A search was made for the biaxial strain in the (0001) plane that brought the band gap of Mg4TeSe3 (R3m) to 1.231 eV, within 0.010 eV, using calculations with LDA in CP2K. Runs were possible only at the following settings: -3, -2, -1 and 0 %.

A first calculation was carried out at 0 % and gave 1.324 eV.

Because the opening run sat at an extreme of the range and its result exceeded the target, the search continued from the one side left open. Setting -2 % was tried next and yielded 1.209 eV.

With the target enclosed by the runs at -2 % and 0 %, the next calculation was carried out at -1 % and yielded 1.237 eV.

This value satisfied the tolerance set for the target, and the search finished after three runs in total.